Target: a density of 6.01 g/cm³, within 0.30 g/cm³, among 14 crystals of three elements. Each candidate is calculated in turn with PET-OMAD-S in UPET.

For guidance, the table gives the already known mean atomic mass of every candidate.

| candidate | structure | mean atomic mass (u) |
|---|---|---|
| W4Si7Ge | Imm2 | 84 |
| Ag3Au3Sn2 | Pmm2 | 144 |
| Ge2Pb5C3 | R3m | 122 |
| Hf2CS | P6_3/mmc | 100 |
| HfTi3O8 | Immm | 38 |
| Zn2TeSe | P3m1 | 84 |
| TaNbN | P4/nmm | 96 |
| Sc4Se3N | Pm-3m | 54 |
| LiAlSi | P4/nmm | 21 |
| ScGaGe | P6_3/mmc | 62 |
| AgAu2Pt3 | Amm2 | 181 |
| ZnSnN2 | Pca2_1 | 53 |
| Ge3PbTe4 | R3m | 117 |
| Si3GeO8 | C2/m | 24 |

Among crystals of three elements, a higher mean atomic mass has mostly gone with a higher density in earlier results, and the search uses this as a guide. First up is ZnSnN2, at 6.51 g/cm³. That is too high, so a crystal with a lower mean atomic mass is next: HfTi3O8, with a mean atomic mass of 38 u. It gives 5.75 g/cm³. Target of 6.01 g/cm³ met. This crystal is the one the search was after.